Goal: find the biaxial strain in the (001) plane that gives LaMn2Si2 (I4/mmm) an in-plane stress of -3.39 GPa, to within 0.60 GPa. Each run is a PBEsol calculation in GPAW 26.7.0. We can only run the calculations at -3, -1.5, +1.5 and +3 %.

Starting at -3 % yields -6.33 GPa.

The current value is too low, and more stretching needs more tensile stress. We therefore try -1.5 % and get -3.03 GPa.

The result meets the tolerance. We stop here.

An interpolation between runs puts exactly -3.39 GPa at about -1.66 %.